We look for a crystal with a formation energy of −2.9158 eV/atom, within 0.0800 eV/atom, among 13 crystals of space group I4/mmm that contain oxygen. Candidates are calculated one at a time with r2SCAN, using the unnamed code. Previous calculations provide the volume per atom for all candidates, summarised here.

| candidate | volume per atom (Å³) |
|---|---|
| Sr2ZnCu2S2O2 | 15.723 |
| LiCuO | 11.222 |
| Ba2Zn3As2O2 | 19.222 |
| Ca2SiO4 | 10.574 |
| Zr3HfO8 | 10.935 |
| Ba2Fe2H2Se2O | 18.954 |
| HfTi3O8 | 9.603 |
| Sr2Fe2Se2OF2 | 17.255 |
| Ba4ZrHfPb2O12 | 15.201 |
| Li2PbSb2O7 | 11.881 |
| Sr2Ti2Sb2OF2 | 19.661 |
| Ba8As4H2O | 31.012 |
| Ba4Zr2SnPbO12 | 14.873 |

The selection is guided by a trend seen in earlier results for crystals of space group I4/mmm that contain oxygen: a larger volume per atom mostly comes with a higher formation energy.

1. Starting with Ba8As4H2O, the calculated formation energy is −1.3967 eV/atom.
2. The result is above the target. We therefore move to a crystal with a smaller volume per atom, namely Sr2Ti2Sb2OF2 (19.661 Å³), which gives −2.4714 eV/atom.
3. From the last two results, a straight line reaches the target at a volume per atom of roughly 14.967 Å³. The remaining candidate closest to this is Ba4Zr2SnPbO12, at 14.873 Å³, and it gives −2.8988 eV/atom.

The result lies within the tolerance, which makes this the crystal the search set out to find.